Finding the pressure at which ScAlBi2O6 (P4/mmm) has a given mean nearest-neighbour distance

The task is to find the pressure at which ScAlBi2O6 (P4/mmm) has a mean nearest-neighbour distance of 2.011 Å. A deviation of 0.002 Å is allowed. Each run is a calculation with PET-OMAD-S, done in UPET. A calculation is possible at 0, 4, 8 and 16 GPa, but at no other setting.

First, a run at 8 GPa. This gives 2.033 Å.

We have a value that is too high. It is known that pressure usually brings the atoms closer together. This points to 16 GPa as the next setting. That run gives 2.011 Å.

That is within the tolerance, and no further run is needed.